Among 16 crystals of space group P6/mmm that contain sulfur, the search looks for one with a density of 5.232 g/cm³, within 0.200 g/cm³. Each candidate is calculated separately with PBE in VASP.

For all candidates, the mean atomic mass is known beforehand:

```
candidate  mean atomic mass (u)
MoTeS4                     58.6
ZrGa2S2                    59.0
Be2CdS                     40.6
ZrS2                       51.8
TeS2                       63.9
RuS2                       55.1
SbS5                       47.0
BiS                       120.5
Ge3Te2S                    84.2
TiSnS4                     49.1
BeS5                       28.2
W2S                       133.2
Hf5S3                     123.6
Be2S                       16.7
K3Zr2S                     55.3
Cd2S                       85.6
```

In crystals of space group P6/mmm that contain sulfur, the density is mostly higher when the mean atomic mass is higher, as earlier results show. The search uses this trend to pick candidates. Calculation of Be2CdS comes first and gives 3.410 g/cm³. To raise the result, the search moves to a higher mean atomic mass, choosing TeS2 (63.9 u). Its result is 5.240 g/cm³. The value meets the target 5.232 g/cm³ within the tolerance, so this crystal is the result of the search.